Sought is a crystal among 11 crystals of space group Cm that contain oxygen whose density lies within 0.070 g/cm³ of 4.897 g/cm³. Calculations use SevenNet-0+D3(BJ) in SevenNet 0.13.0, one candidate after another.

Already available for every candidate is its mean atomic mass:

| candidate | mean atomic mass (u) |
|---|---|
| GaInO3 | 46.51 |
| Zn3CdO4 | 46.57 |
| Sc2SiGeO7 | 27.51 |
| NaLiTaNbO6 | 39.98 |
| Mg2Zn3CdO6 | 37.76 |
| La2SiGeO7 | 44.59 |
| CdSnO2 | 65.78 |
| ZnSnO2 | 54.02 |
| Y2SiGeO7 | 35.50 |
| ScAl2GaO6 | 26.46 |
| Mg2Zr3TiO10 | 33.13 |

For crystals of space group Cm that contain oxygen, earlier results suggest that a higher mean atomic mass mostly comes with a higher density. The candidates are picked with this in mind.

The first candidate is NaLiTaNbO6, with a density of 4.285 g/cm³. The result lies below the target, so Zn3CdO4, whose mean atomic mass is higher at 46.57 u, is tried. It gives 5.862 g/cm³. Next comes La2SiGeO7, whose mean atomic mass of 44.59 u is nearest to 42.54 u, where a straight line through the last two results reaches the target. It gives 4.839 g/cm³. Here the crystal meets the target of 4.897 g/cm³, and no further candidates need checking.